## Locating a required minimum direct gap among crystals that contain gallium

From a set of 10 crystals that contain gallium, a crystal with a minimum direct gap of 2.00 eV, within 0.10 eV, is to be found. For this, PBEsol calculations in VASP are carried out on one candidate after another.

Values of mean atomic mass, already available for each candidate, are as follows.

| candidate | mean atomic mass (u) |
|---|---|
| YZnGaO4 (R3m) | 41 |
| Sr2GaSbO6 (Fm-3m) | 46 |
| Ga4Sb2AsP (Cm) | 79 |
| MgGa2GeN4 (I-4) | 37 |
| Al2GaN3 (I-4m2) | 28 |
| ScAl2GaO6 (Pm) | 26 |
| Y2Sc3GaN6 (R3) | 39 |
| GaInTl2F6 (Fm-3m) | 71 |
| Ga2PN (Pmc2_1) | 46 |
| Ga2S3 (C2/m) | 47 |

In earlier results for crystals that contain gallium, the mean atomic masses and minimum direct gaps mostly move in opposite directions: a higher mean atomic mass goes with a smaller minimum direct gap. The search draws on this.

1. Beginning with Ga2PN, the calculation yields a minimum direct gap of 0.20 eV.
2. As the value is too low, a candidate with a lower mean atomic mass is selected, namely ScAl2GaO6, with 26 u. Its result is 3.45 eV.
3. A straight line through the last two results puts the target at a mean atomic mass of about 35 u. Of the remaining candidates, MgGa2GeN4 comes closest (37 u), and it gives 1.96 eV.

This crystal is therefore the one sought, and the search ends here.